The task was to find the pressure that brought the volume per atom of Pt2Si (P6_3/mmc) to 13.823 Å³, within 0.050 Å³. Each run was a PBEsol calculation done in GPAW. We could only run calculations at 0, 4, 8, 12 and 16 GPa, so we limited the search to these settings.

At 0 GPa, the first calculation gave 14.603 Å³. We were too high at this stage. Since pressure lowers the volume per atom, we moved to 4 GPa, on the side that should correct this. That run gave 14.317 Å³. We drew a straight line through the last two results. It crossed the target at about 10.9 GPa, so we ran the nearest available setting, 12 GPa, and got 13.804 Å³. Since this was close enough to the target of 13.823 Å³, no further runs were needed.

The following table summarizes each run described above, from the first to the last.

```
pressure (GPa)  volume per atom (Å³)
0                             14.603
4                             14.317
12                            13.804
```